### Selection of a crystal with a required ionisation energy from films that contain sodium

Which of 13 films that contain sodium has an ionisation energy of 6.29 eV, to within 0.10 eV? Candidates are calculated one after another with PBEsol in VASP 6.6.1. The following table lists the band gap of the candidates, taken from previous calculations.

```
candidate        crystal structure    film  band gap (eV)
KNaLi2Te2(110)                Pmma   7.0 Å           1.78
Na2Mg2SbAs(110)               Pmma   6.7 Å           0.63
Na4HgP2(11-20)                R-3m   7.5 Å           0.47
KNaI2(11-20)                  R-3m   9.4 Å           3.44
K4NaCl5(010)                  Immm   6.2 Å           4.92
NaH(001)                 rock salt   7.2 Å           3.16
NaSbO2(001)                   C2/c  10.9 Å           1.52
NaMgSb(101)                 P4/nmm  11.8 Å           0.52
Na2O(111)             antifluorite  19.2 Å           1.69
NaLiAl2O4(010)                C2/m   4.3 Å           2.42
Na3VO4(100)                  I-42m  12.5 Å           2.48
Na2S(001)                     Pnma   4.2 Å           1.65
NaScZn4N4(100)                P2/m   5.8 Å           0.84
```

For films that contain sodium, previous results show a tendency for the ionisation energy to be higher where the band gap is larger. This is used to guide the search.

1. The search begins with NaSbO2(001), for which the calculated ionisation energy is 4.75 eV.
2. With the value too low, KNaI2(11-20) is chosen next for its larger band gap of 3.44 eV. The calculation returns 5.55 eV.
3. Too low. The search turns to K4NaCl5(010), whose band gap of 4.92 eV is larger, and finds 6.22 eV.

The deviation from the target is within the tolerance, which identifies this crystal as the one sought.